A target substitution energy among aluminium-doped crystals

We search 10 aluminium-doped crystals for a substitution energy of -3.523 eV, within 0.200 eV, calculating one candidate after another with PBE in Quantum ESPRESSO. The table shows the change in volume per atom of every candidate, taken from earlier calculations.

| candidate | crystal structure | defect | change in volume (%) |
|---|---|---|---|
| Sn4As3P | Pm-3m | Al-doped, cell of 32 atoms | -1.6 |
| Ga2InN3 | P3m1 | Al-doped, cell of 36 atoms | -2.5 |
| GeSnTeS | R3m | Al-doped, cell of 28 atoms | -1.7 |
| SiC | P6_3mc | Al-doped, cell of 32 atoms | 1.0 |
| ZnBe4Pd | F-43m | Al-doped, cell of 24 atoms | 0.2 |
| MgZnCd2Te4 | I-4 | Al-doped, cell of 32 atoms | -0.2 |
| ZnCdO2 | P3m1 | Al-doped, cell of 32 atoms | -0.5 |
| Ru | fcc | Al-doped, cell of 27 atoms | 0.3 |
| Si3N4 | P6_3/m | Al-doped, cell of 28 atoms | 1.7 |
| GeSiC2 | R3m | Al-doped, cell of 28 atoms | 0.9 |

Earlier results for aluminium-doped crystals show that those with a larger change in volume per atom mostly have a higher substitution energy. We use this to choose the next candidate. First up is Al-doped Sn4As3P, which gives -0.235 eV. Too high, which points to a smaller change in volume per atom. Al-doped Ga2InN3, at -2.5 %, gives -3.533 eV. This is the crystal we were after, found after two runs.